**Screening of crystals of space group P3m1 with respect to bulk modulus**

Among 12 crystals of space group P3m1, the one with a bulk modulus of 120.9 GPa, within 10.0 GPa, was sought. The bulk modulus was calculated for one candidate at a time at the SevenNet-l3i5 level with SevenNet 0.13.0. The mean nearest-neighbour distance of each candidate, as known from earlier calculations, is listed in the following table.

| candidate | mean nearest-neighbour distance (Å) |
|---|---|
| NbMo3CN3 | 2.19 |
| Ta2CrWP4 | 2.45 |
| Pb3TeSeS | 3.10 |
| Ni2AgSn2 | 2.61 |
| ZrHfTiN3 | 2.21 |
| MnZnTeO | 2.21 |
| ZrHfCN | 2.31 |
| ZrTi2Nb3N6 | 2.19 |
| Ti2NbCN2 | 2.14 |
| AlGa2As3 | 2.49 |
| GaAuPdSn | 2.70 |
| TiAl2Ni | 2.57 |

Candidates were selected with the help of earlier results for crystals of space group P3m1, which show that a larger mean nearest-neighbour distance mostly coincides with a lower bulk modulus. The search was started with ZrHfTiN3, giving 255.4 GPa. This result is too high, so a crystal with a larger mean nearest-neighbour distance was chosen next: TiAl2Ni, whose mean nearest-neighbour distance is 2.57 Å. It gave 114.4 GPa. This crystal matches the target of 120.9 GPa within the tolerance and was accordingly taken as the result of the search.